### GaAs (zinc blende): which thickness of a film with (110) faces gave the minimum direct gap we were after

What we set out to find was the thickness of a film with (110) faces that brought the minimum direct gap of GaAs (zinc blende) to 1.9 eV within 0.1 eV, using MS2 calculations in GPAW 26.7.0. Before any of this, the crystal structures had been relaxed with PBEsol. Only the settings 4, 10, 16 and 22 Å are admissible for the calculations.

To begin with we ran at 16 Å, and the result was 1.2 eV. The value was below the target, but a single point did not show the direction, so we tried 4 Å next and got 1.9 eV. This result was close enough to the target of 1.9 eV, and the search ended after two runs.